We want to find the biaxial strain in the (110) plane at which the in-plane stress of Rh (fcc) reaches 11.6 GPa, within 1.0 GPa. To answer this, we run TPSS calculations in VASP. Keep in mind that runs are possible at -2, -1, +1 and +2 % and at no other settings.

We start with −1 % and obtain −6.3 GPa.

The result is too low. Physics helps with the next choice here: more stretching needs more tensile stress. Following this, we move to +2 %, which gives 11.1 GPa.

This value is close enough to the target, so the search is finished.